## Which of the crystals of space group Cm that contain nitrogen has the wanted minimum direct gap?

Which crystal has a minimum direct gap of 1.3 eV, within 0.1 eV? There are 9 crystals of space group Cm that contain nitrogen to choose from. We calculate the minimum direct gap for one at a time, with PBEsol in VASP 6.6.1.

Each candidate comes with a known mean atomic mass, shown in the table.

```json
[
  {"candidate": "CaAlTlN2", "mean atomic mass (u)": 60},
  {"candidate": "Al3InAs3N", "mean atomic mass (u)": 54},
  {"candidate": "Ga4N3F3", "mean atomic mass (u)": 38},
  {"candidate": "CaGaTlN2", "mean atomic mass (u)": 68},
  {"candidate": "Sc5AlN6", "mean atomic mass (u)": 28},
  {"candidate": "Al6GaAs6N", "mean atomic mass (u)": 50},
  {"candidate": "CuAg2C3S3N3", "mean atomic mass (u)": 38},
  {"candidate": "Sc4GaInN6", "mean atomic mass (u)": 37},
  {"candidate": "CaInTlN2", "mean atomic mass (u)": 77}
]
```

What do earlier results tell us? For crystals of space group Cm that contain nitrogen, the minimum direct gap is mostly smaller when the mean atomic mass is higher. We pick candidates with this in mind. We start with Sc5AlN6. The result is 1.5 eV. The value exceeds the target. Next is Sc4GaInN6, with a higher mean atomic mass, namely 37 u. The calculation gives 1.3 eV. The search ends here, since this crystal is the one we looked for.